# A search over crystals of three elements for a target maximum zone-centre phonon frequency without LO shift

Here is the question. Which of these 15 crystals of three elements has a maximum zone-centre phonon frequency without LO shift of 775.71 cm⁻¹, within 20.00 cm⁻¹? We calculate the maximum zone-centre phonon frequency without LO shift one candidate at a time, with PET-OMat-S+D3(BJ) in UPET 0.3.1. The table below lists the mean nearest-neighbour distance for each candidate. These values come from earlier calculations.

| candidate | mean nearest-neighbour distance (Å) |
|---|---|
| Al6MoO12 (R-3) | 1.87 |
| NbRuP (half-Heusler) | 2.51 |
| WTeS (R3m) | 2.52 |
| HfVCl8 (P2) | 2.31 |
| GaInS2 (P6_3mc) | 2.45 |
| Sc4Te3S3 (Cm) | 2.67 |
| In3As2P (P6_3mc) | 2.60 |
| Ga2SeS (P6_3mc) | 2.41 |
| GaCuI4 (C2/m) | 2.75 |
| GaInSe2 (Pm) | 2.55 |
| CrSbO4 (Cmcm) | 1.92 |
| Ga3InSe4 (Cm) | 2.50 |
| Zn2HgS3 (R3m) | 2.36 |
| InB6N7 (Fmm2) | 1.48 |
| GaInS2 (P-3m1) | 2.45 |

For crystals of three elements, a larger mean nearest-neighbour distance mostly goes with a lower maximum zone-centre phonon frequency without LO shift. That is what earlier results show. So it guides which candidate we pick. We calculate HfVCl8 first and get 420.86 cm⁻¹. Below target. We go to CrSbO4, with its smaller mean nearest-neighbour distance of 1.92 Å, and get 762.15 cm⁻¹. This is close enough to 775.71 cm⁻¹. So this crystal is the one we wanted.